We searched 12 crystals of space group P-6m2 for one with a mean nearest-neighbour distance of 2.9550 Å (within 0.0400 Å). Candidates were calculated one after another with PBEsol in Quantum ESPRESSO. The table below gives the known mean atomic mass of each candidate.

```
candidate,mean atomic mass (u)
K2NbCuO4,37
ZrWC2,75
Sc2MnSiN4,29
K10BrN3,37
Ga5Hg,92
Cs6CuAuO2,109
NbVN2,43
PtRu5,117
Ni2CuSn,75
CsSr2AsCl2,76
Sc2MnSO3,32
CoNiRu2,80
```

The choice followed earlier results for crystals of space group P-6m2, in which a higher mean atomic mass was mostly accompanied by a larger mean nearest-neighbour distance.

For Sc2MnSiN4, the first candidate, the result was 1.9683 Å. The value was below the target. We moved to a higher mean atomic mass and took Ga5Hg (92 u), which gave 2.9266 Å. The result was within the tolerance, and the search ended with this crystal.